## Finding the pressure that gives V3GeN (Cmcm) its wanted volume per atom

This search asks at which pressure V3GeN (Cmcm) reaches a volume per atom of 11.58 Å³, within 0.03 Å³. UPET 0.3.1 with PET-MAD-S 1.6 supplies the values. The available runs use 0, 2.5, 5, 7.5 and 10 GPa, and nothing lies in between.

We start at 10 GPa and obtain 11.17 Å³. So far the value is too low. We know that pressure lowers the volume per atom. This points to 7.5 GPa as the next setting, and it yields 11.30 Å³. A straight line through the last two runs reaches the target at about 2.1 GPa. The nearest available setting is 2.5 GPa, and it gives 11.58 Å³. This meets the target of 11.58 Å³ within the tolerance, after three runs in total.